Using revPBE in SIESTA, we calculate the mean nearest-neighbour distance of 9 crystals of two elements one at a time until one comes to 2.877 Å, within 0.040 Å. For each candidate the mean atomic mass is known in advance, as shown in the following table.

| candidate | structure | mean atomic mass (u) |
|---|---|---|
| TiO2 | Fd-3m | 27 |
| HfO2 | P3_121 | 70 |
| LaHg | CsCl type | 170 |
| CaGa2 | P6/mmm | 60 |
| CuW3 | Cu3Au type | 154 |
| NbMo | Cmmm | 94 |
| AlCu | R-3m | 45 |
| ZrIr | CsCl type | 142 |
| ZrCu | R-3m | 77 |

Among crystals of two elements, a higher mean atomic mass has mostly gone together with a larger mean nearest-neighbour distance in earlier results, and we use this to choose.

1. We calculate LaHg first and obtain 3.383 Å.
2. That is too high, so next we take a crystal with a lower mean atomic mass: NbMo, whose mean atomic mass is 94 u. It gives 2.792 Å.
3. To bring the value up, we pick ZrIr, whose mean atomic mass of 142 u is higher. This yields 2.865 Å.

This is the crystal we were looking for, and the search ends here.